## Which biaxial strain in the (001) plane puts the volume per atom of RbZn4As3 (P4/mmm) where we want it

To find the biaxial strain in the (001) plane that brings the volume per atom of RbZn4As3 (P4/mmm) to 23.061 Å³ (within 0.040 Å³), I ran a series of PBE calculations with the unnamed plane-wave code. For this one, runs can be done at -1.5, -0.75, 0, +0.75 and +1.5 % and nowhere in between.

The first run, at −1.5 %, gives 22.885 Å³. At this point the result is too low. The physics helps here: stretching a crystal usually gives it more volume. So 0 % is the sensible next step, and it returns 23.303 Å³. A straight line through the last two runs reaches the target at about −0.87 %. The nearest available setting is −0.75 %, which gives 23.077 Å³. That is within the tolerance, so the search stops here.